The question here is which biaxial strain in the (001) plane brings the volume per atom of Si3Sn9O16 (C222) to 15.1 Å³, with a tolerance of 0.1 Å³. The runs were done with PET-MAD-S 1.6 in UPET. Only the settings -3, -1.5, 0, +1.5 and +3 % are available for runs.

Starting at 0 %, we get 14.4 Å³.

Our value is too low. It is known that stretching a crystal usually gives it more volume. Following that, we try +3 % and obtain 15.1 Å³. That is close enough to the target of 15.1 Å³, and the search stops.